The question for Pb2TeSe (Cm) is at which share of Se replaced by S its lattice parameter c reaches 7.5653 Å, within 0.0060 Å. I am answering it with PBEsol calculations in VASP. My runs are restricted to 0, 33.3, 66.7 and 100 %.

At 66.7 % I get 7.5989 Å. This is too high. One run does not tell me which direction to go, so I made a second run at 100 %, which gives 7.5612 Å.

This meets the target within the tolerance, so I concluded the search after two runs. To reach exactly 7.5653 Å, the interpolated setting would be about 96.4 %.